# Shear strain between [001] and [110] required for a given maximum zone-centre phonon frequency without LO shift of MgCu (CsCl type)

At which shear strain between [001] and [110] does the maximum zone-centre phonon frequency without LO shift of MgCu (CsCl type) equal 251.6 cm⁻¹, within 0.6 cm⁻¹? PBEsol calculations in GPAW are used to answer this. Runs are available at 0, +0.75, +1.5 and +2.25 % and at no intermediate or further settings.

At +0.75 %, the first calculation gives 247.7 cm⁻¹. The value is below the target, and the direction of change is not yet known, so a second run is done at +2.25 %, giving 255.1 cm⁻¹. Drawing a straight line through the last two points puts the target near +1.54 %. The run at +1.5 %, the nearest available setting, gives 251.3 cm⁻¹. This is sufficiently close to the target of 251.6 cm⁻¹, so the search ends after three runs.